## Finding the share of O replaced by S that gives WO3 (ReO3 type) a set mean nearest-neighbour distance

Task: find the share of O replaced by S at which the mean nearest-neighbour distance of WO3 (ReO3 type) reaches 1.904 Å within 0.020 Å, using PET-OMAD-S calculations in UPET. The search is restricted to the settings 0, 33.3, 66.7, 83.3 and 100 %.

The run at 100 % comes out at 2.320 Å.
Since the first run, at an end setting, already gave a value that is too high, only one side is left. Next: 83.3 %, giving 2.167 Å.
Drawing a straight line through the last two results gives roughly 55 %. The closest setting, 66.7 %, yields 2.113 Å.
The last two runs, joined by a straight line, point to about 2 %. At 0 %, the closest available, the result is 1.903 Å.
This matches 1.904 Å within the tolerance. The search ends after four runs.

The table lists every run above in order of execution.

```
share replaced (%),mean nearest-neighbour distance (Å)
100,2.320
83.3,2.167
66.7,2.113
0,1.903
```